**Screening sheets that contain molybdenum for a target ionisation energy**

In this exercise we look among 10 sheets that contain molybdenum for one with an ionisation energy of 5.060 eV, within 0.080 eV. The ionisation energy is calculated for one candidate at a time with PBE in VASP 6.6.1.

For every candidate the mean nearest-neighbour distance is known from earlier calculations, and the table below summarises these values.

| candidate | mean nearest-neighbour distance (Å) |
|---|---|
| MoSeS | 2.459 |
| VReMo2S8 | 2.375 |
| MoBr2O2 | 2.032 |
| Mo3Te4Se2 | 2.630 |
| ReMoS4 | 2.397 |
| Mo3Se4S2 | 2.469 |
| Mo3Te2Se4 | 2.587 |
| NbMoS4 | 2.437 |
| MoO3 | 1.767 |
| CrMoGe2Te6 | 2.626 |

Since earlier results for sheets that contain molybdenum show that those with a larger mean nearest-neighbour distance mostly have a lower ionisation energy, we let the mean nearest-neighbour distance guide our choice. We start with Mo3Te4Se2, whose ionisation energy comes out as 4.961 eV. Too low. A crystal with a smaller mean nearest-neighbour distance should bring us closer, so we try Mo3Te2Se4 with 2.587 Å, which gives 5.080 eV. This is the crystal we wanted, found after two runs.